## Biaxial strain in the (0001) plane required for a target density in Bi8Te9 (R-3m)

A target density of 8.056 g/cm³, with a tolerance of 0.010 g/cm³, is set for Bi8Te9 (R-3m). The required biaxial strain in the (0001) plane is located by calculations with PBE+D3(BJ) in Quantum ESPRESSO 7.5. No settings other than 0, +0.75, +1.5 and +2.25 % can be used for runs.

At +2.25 %, a value of 8.027 g/cm³ is obtained in the first run. Because stretching a crystal usually lowers its density, and the value so far is too low, the search was moved to +1.5 %. A value of 8.077 g/cm³ was found. 8.056 g/cm³ is bracketed by the results for +1.5 % and +2.25 %, two neighbouring settings, but neither result is within the tolerance, so no setting is found. The nearest result, 8.077 g/cm³, was obtained for +1.5 %. Interpolation along a straight line between the two gives about +1.82 %.